Among 9 crystals of space group P-43m that contain nitrogen, the search is for a crystal with a Grüneisen parameter of 0.605, allowing 0.020. Each candidate's Grüneisen parameter is computed in turn with PBEsol in VASP. For each candidate, the bulk modulus is already known from previous calculations:

```
candidate  bulk modulus (GPa)
In4PN3                  109.6
GaB3N4                  315.9
InB3N4                  277.5
Ga4SbN3                 118.3
Ga4P3N                   99.3
AlB3N4                  317.3
Al3BN4                  232.0
In4P3N                   77.5
Al4As3N                  90.4
```

Earlier results for crystals of space group P-43m that contain nitrogen show that those with a higher bulk modulus mostly also have a larger Grüneisen parameter, and this guides the choice among the candidates.

For Ga4SbN3, the first crystal examined, the result is 1.019. Since the value is too high, the next candidate should have a lower bulk modulus. Al4As3N, with 90.4 GPa, gives 0.586. This is the crystal the search was meant to find, and it took two runs to reach it.